The aim is to find, among 13 crystals of space group Pm that contain selenium, one with a density of 9.601 g/cm³ to within 0.200 g/cm³. Candidates are calculated one after another using rev-vdW-DF2 in VASP 6.6.1. The mean atomic mass is already known for every candidate and is listed below.

```
candidate     mean atomic mass (u)
Ga4Ag4Se7S                    81.0
HfPtSe2S2                     99.3
WMoSeS3                       75.8
TaMoSe4                       98.8
Hg3SnTeSe3                   135.6
CuGeSeS                       61.8
W4Te7Se                      142.3
Ge3PbTeSe2S                   92.8
Pt4Te6SeS                    138.1
PtMo3Te3Se4S                 101.1
Sn4TeSe3                     104.9
Ge2Sn2Se3S                    81.5
W3MoTeSe3S4                   95.0
```

Guided by earlier results for crystals of space group Pm that contain selenium, in which a higher mean atomic mass mostly came with a higher density, the search picks its candidates accordingly.

As a starting point, WMoSeS3 is calculated, giving a density of 6.792 g/cm³.

Too low a result leads to Hg3SnTeSe3, a candidate with a higher mean atomic mass (135.6 u). The calculation gives 7.630 g/cm³.

The value is below the target. Moving to a higher mean atomic mass, the search turns to W4Te7Se (142.3 u), which gives 9.492 g/cm³.

With this value inside the tolerance, the search is complete after three runs.